At which pressure does the mean nearest-neighbour distance of LiZnAuSn (F-43m) reach 2.7692 Å, within 0.0020 Å? I answer this with LDA calculations in SIESTA 5.4.2. For this exercise, runs are possible at 0, 1.5, 3, 4.5 and 6 GPa only.

Starting at 4.5 GPa, I obtain 2.7450 Å.

The current result is too low. I use the fact that pressure usually brings the atoms closer together to choose the side, and run 3 GPa. The result is 2.7567 Å.

Drawing a straight line through the last two results, I expect the target near 1.4 GPa. I run the closest available setting, 1.5 GPa, and get 2.7700 Å.

That is close enough to 2.7692 Å, and the search ends.